This entry follows a search among 14 crystals of space group P2_1/c for a minimum direct gap of 3.9 eV, to within 0.1 eV. Each candidate was calculated in turn with PBE in GPAW. The formation energy of each candidate is known from earlier calculations and listed below.

| candidate | formation energy (eV/atom) |
|---|---|
| WO3 | -2.162 |
| SnPSe3 | -0.249 |
| GeSnN2 | 0.129 |
| HfSnO4 | -2.514 |
| SiPSe3 | -0.023 |
| YTaO4 | -3.199 |
| K2SnBr6 | -1.301 |
| Na2ZnSe2 | -0.941 |
| CsBSe3 | -0.589 |
| GePSe3 | -0.141 |
| HgSb4 | 0.057 |
| SnSiO4 | -1.998 |
| Ge2O3 | -1.326 |
| PbPSe3 | -0.325 |

Earlier data on crystals of space group P2_1/c point the way here. Those with a higher formation energy mostly show a smaller minimum direct gap.

1. First in line is HfSnO4. Its minimum direct gap is 2.4 eV.
2. Since the value is too low, the next candidate should have a lower formation energy. That is YTaO4, at -3.199 eV/atom, and it yields 3.9 eV.

This crystal meets the target of 3.9 eV and is the one we wanted. The search took two runs.